This entry records the search for the biaxial strain in its plane at which the minimum direct gap of Si2AsP (single layer) reaches 2.58 eV, within 0.01 eV. Each run is an HSE06@PBE calculation performed in GPAW. The structural parameters on which these values rest were obtained in an earlier relaxation with PBE. Calculations are available only at the following settings: -2, -1, 0, +1 and +2 %.

The first run, at +2 %, gives 2.41 eV. At the extreme setting used first, the value was too low. This leaves only the settings on one side to be tried. The run at +1 % gives 2.51 eV. A linear estimate based on the last two results places the target near +0.3 %. The closest setting that can be used is 0 %, and it yields 2.55 eV. A straight line through the last two runs reaches the target at about -0.8 %. The nearest available setting is -1 %, which gives 2.58 eV. This value meets the target of 2.58 eV within the tolerance, which concludes the search.

A complete list of the runs, arranged in the order in which they were made, is given in the table below.

| strain (%) | minimum direct gap (eV) |
|---|---|
| 2 | 2.41 |
| 1 | 2.51 |
| 0 | 2.55 |
| -1 | 2.58 |